# Selecting one of the crystals of three elements by its band gap

One at a time, candidates from 8 crystals of three elements are calculated with PBEsol+D3(BJ) in SIESTA, until one shows a band gap of 0.35 eV within 0.06 eV. The calculations start from structures that had already been relaxed with PBEsol.

Below, each candidate is listed with its mean atomic mass, which is known beforehand.

| candidate | structure | mean atomic mass (u) |
|---|---|---|
| Ga6SbAs5 | P3m1 | 76.2 |
| GaIn2Sb3 | Cc | 110.8 |
| AlBAs2 | P-4m2 | 46.9 |
| Mg3ZnO4 | C2/m | 25.3 |
| NaGaTe2 | I-42d | 87.0 |
| ZnSnN2 | R3m | 53.0 |
| InAlN2 | Cm | 42.5 |
| GaAgTe2 | I-42d | 108.2 |

In earlier results for crystals of three elements, mean atomic mass and band gap have mostly moved in opposite directions, a higher mean atomic mass going with a smaller band gap. This helps decide which candidate to try. The first candidate is GaIn2Sb3, with a band gap of 0.00 eV. The value falls short of the target. Next is NaGaTe2, which has a lower mean atomic mass (87.0 u), and it gives 1.49 eV. Joining the last two results with a straight line points to a mean atomic mass of roughly 105.2 u. Of those left, GaAgTe2, at 108.2 u, is nearest. It gives 0.38 eV. With this result the target is met, and the search among the crystals is complete.